Screening films with (110) faces that contain fluorine for a given electron affinity

The aim is to find, among 8 films with (110) faces that contain fluorine, one whose electron affinity equals 0.927 eV within 0.100 eV. Candidates are calculated one at a time with PBEsol, using GPAW 26.7.0.

Earlier calculations provide the mean nearest-neighbour distance of each candidate, listed as follows.

```
candidate	crystal structure	film	mean nearest-neighbour distance (Å)
Cs5Cl3F2(110)	–	14 Å, F at the surface	3.225
SrF2(110)	fluorite	14.3 Å	2.454
Cs2SiF6(110)	Fm-3m	6.3 Å	2.011
Cs2NaFeF6(110)	Fm-3m	6.1 Å	2.165
NaTlGeF6(110)	F-43m	11.7 Å	1.969
KF(110)	–	11 Å, K at the surface	2.573
Cs2InAgF6(110)	Fm-3m	9.6 Å	2.296
CsF(110)	rock salt	12.8 Å	2.846
```

Among films with (110) faces that contain fluorine, a larger mean nearest-neighbour distance mostly goes with a smaller electron affinity, according to earlier results. The search uses this trend.

1. We start with KF(110), which gives 0.825 eV.
2. The value is too low. We therefore turn to SrF2(110), whose mean nearest-neighbour distance is smaller at 2.454 Å, and obtain 0.864 eV.

The search is thus complete after two runs, with this crystal as the result.